### Search over share of In replaced by Al for a target volume per atom of In6As5P (Pm)

At which share of In replaced by Al does the volume per atom of In6As5P (Pm) reach 27.9 Å³, within 0.3 Å³? Calculations with r2SCAN in VASP 6.6.1 answer this. Results can be obtained at 0, 16.7, 66.7, 83.3 and 100 % only.

The first run, at 16.7 %, gives 27.0 Å³. The value is below the target. With one point the direction is unknown. A second run at 83.3 % gives 23.3 Å³.

The linear estimate from the last two runs is about 1 %. The next run uses the nearest available setting, 0 %, and gives 28.0 Å³. This is within the tolerance. The search ends.